The question was which of 12 crystals that contain carbon had an exciton binding energy of 1.138 eV, within 0.070 eV. We calculated the exciton binding energy one candidate at a time, with HSE06+BSE in VASP 6.6.1. We did not relax the structures in these runs. That had been done beforehand with HSE06+D3. Earlier calculations had already given us the refractive index at 589 nm with excitons of all the candidates. They are listed here.

```
candidate  structure  refractive index at 589 nm, with excitons
H4CN2O        P2_1/c                                      1.635
AgCN            P6mm                                      2.126
H4SeCN2       P2_1/c                                      1.854
SnH9C3Cl      P2_1/m                                      1.773
AgC2N3          Cmcm                                      2.030
HgH6C2        P2_1/c                                      1.915
CuCN            P6mm                                      2.471
H4CSN2       P-42_1m                                      1.841
CdH6C2        P2_1/c                                      1.978
GeH9C3Cl      P2_1/m                                      1.725
PbH9C3Cl      P2_1/m                                      1.862
CO2             Cmce                                      1.496
```

Earlier work on crystals that contain carbon had shown that a higher refractive index at 589 nm with excitons mostly meant a smaller exciton binding energy, so we chose accordingly.

First up was CuCN. Its exciton binding energy was 0.577 eV. Since the result was below the target, we moved to a lower refractive index at 589 nm with excitons and took AgCN (2.126), which gave 0.721 eV. The value was too low. Next came AgC2N3, a crystal with a lower refractive index at 589 nm with excitons (2.030), and it gave 1.056 eV. The linear estimate from the last two results gave a refractive index at 589 nm with excitons of about 2.007 for the target. Nearest among the rest was CdH6C2, at 1.978, with a result of 1.090 eV. So this crystal was the one, and the search ended.